For GaN (zinc blende), the question is which pressure gives a volume per atom of 11.48 Å³ within 0.01 Å³. It is answered with Stillinger-Weber calculations, run in LAMMPS. The choice is limited to 0, 1.5, 3 and 4.5 GPa, since these are the only settings at which runs can be made.

The result of the first run, at 4.5 GPa, is 11.24 Å³. It is known that pressure lowers the volume per atom. As the value obtained so far is too low, the search moves to 3 GPa, and the result there is 11.32 Å³. Drawing a straight line through the two latest points puts the target at roughly 0.0 GPa. At 0 GPa, the nearest available setting, the result is 11.48 Å³. This is close enough to the target to fall within the tolerance, and the search finishes with three runs.